For Mg4ZnCdO6 (P2/m), we look for the pressure at which the density equals 5.46 g/cm³ to within 0.02 g/cm³. Each run uses PBEsol in GPAW. Runs are possible only at 0, 4, 8, 12 and 16 GPa, so the answer is limited to these settings.

The first run, at 0 GPa, gives 5.10 g/cm³. So far the result is too low. It is known that pressure raises the density. This points to 8 GPa as the next setting, which yields 5.34 g/cm³. The straight line through the last two results meets the target at roughly 12.0 GPa. Running at the nearest setting, 12 GPa, gives 5.45 g/cm³. The result is close enough to 5.46 g/cm³, and no further runs are needed.